Search among crystals that contain yttrium for a target density

Among 12 crystals that contain yttrium, a crystal with a density of 4.16 g/cm³, within 0.10 g/cm³, is sought. Calculations with PBE in VASP are carried out for one candidate after another.

The candidates are listed below together with their known mean atomic mass.

\begin{tabular}{lr}
\hline
candidate & mean atomic mass (u) \\
\hline
Y3TaF2 (P-62m) & 80.9 \\
Tb3YPb (P4mm) & 154.6 \\
Y4Os (Im-3m) & 109.2 \\
YNbN2 (P4/mmm) & 52.5 \\
YTe2F (P4/mmm) & 90.8 \\
Y2RhC3 (P6\_3/mmc) & 52.8 \\
Y4Be (Im-3m) & 72.9 \\
YSi2 (P6/mmm) & 48.4 \\
Y3Cl (Cu3Au type) & 75.5 \\
Y3W (Cu3Au type) & 112.6 \\
Y3Ir (Pnma) & 114.7 \\
Y2SiF2 (P6/mmm) & 48.8 \\
\hline
\end{tabular}

The choice was guided by earlier results for crystals that contain yttrium, in which the density is mostly higher where the mean atomic mass is higher.

1. The first candidate is Y3Cl, and its density comes out as 4.28 g/cm³.
2. Since the value is too high, a candidate with a lower mean atomic mass is chosen. Y4Be (72.9 u) gives 4.10 g/cm³.

The target of 4.16 g/cm³ is matched within the tolerance by this crystal, and the search was closed after two runs.